Screening crystals of two elements for a target band gap

SCAN calculations in VASP 6.6.1, one candidate at a time, are used to find which of 13 crystals of two elements reaches a band gap of 4.95 eV within 0.10 eV. All crystal structures had been relaxed with LDA prior to these calculations. Each candidate's mean atomic mass is available beforehand:

```
candidate,structure,mean atomic mass (u)
Sn3N4,P6_3/m,58.9
TiSi,zinc blende,38.0
Nb2S5,I4/mmm,49.4
Ga2S3,Imm2,47.1
MnSe,I-4m2,67.0
Ge3N4,P6_3/m,39.1
Ta3Sn,Pm-3n,165.4
Al4C3,R-3m,20.6
Si3N4,P6_3/m,20.0
CoAg,WC type,83.4
Nb6Zn7,R-3m,78.1
Hf2Ti7,Amm2,76.9
SiC,R-3m,20.0
```

Among crystals of two elements, a higher mean atomic mass has mostly gone with a smaller band gap in earlier results, and this guides the search. MnSe is tried first, with a band gap of 1.66 eV. Since the value lies below the target, we turn to Si3N4, whose mean atomic mass is lower at 20.0 u. It gives 5.01 eV. With this result, the crystal matching 4.95 eV is found.